The 11 films that contain oxygen considered here are calculated one at a time with HSEsol in VASP, until one gives an ionisation energy of 9.5 eV within 0.2 eV. Before these calculations, the structures were relaxed with PBE.

The table below lists the band gap for each candidate, taken from earlier calculations.

```
candidate        crystal structure                     film  band gap (eV)
Al2O3(0001)                   R-3c                    8.8 Å            6.3
Sr3Mn2O5(001)                    –  13 Å, Mn at the surface            2.0
SiO2(001)                 P4_12_12                   10.7 Å            5.4
LaYCu2O4(11-20)                  –    8 Å, Y at the surface            3.8
Ge6P2N4O3(110)                   –    9 Å, P at the surface            1.2
InCuO2(11-20)             P6_3/mmc                    8.4 Å            1.4
BaMgAg2O4(001)                   –   9 Å, Mg at the surface            1.9
CaHfTeO2(100)                 I4mm                    7.6 Å            1.8
CaV2O6(010)                   C2/m                    7.3 Å            4.4
NaLaO2(110)               I4_1/amd                    8.5 Å            2.9
Ge6Sb2N4O3(110)                  –   9 Å, Sb at the surface            0.9
```

In earlier results for films that contain oxygen, those with a larger band gap have mostly shown a higher ionisation energy. The search makes use of this. The search begins with Sr3Mn2O5(001), which gives 6.2 eV. With the result below the target, SiO2(001) follows, having a band gap of 5.4 eV, which is larger. Its result is 9.4 eV. That result is within the tolerance, and this crystal is therefore the one sought.